Calculations with PBE in ABINIT 10.8.3 were used to find the biaxial strain in its plane at which Tl2O (single layer) has a film height of 2.96 Å, within 0.01 Å. The calculations are limited to -3, -1.5, 0, +1.5 and +3 %.

We started at 0 % and obtained 3.04 Å.

The result exceeded the target. A second run at −1.5 % was needed to see which way to move, and it gave 3.08 Å.

Drawing a straight line through the last two results gives about +3.0 % for the target. The closest setting available, +3 %, gave 2.96 Å.

This lies within the tolerance of the target value. No further runs are needed.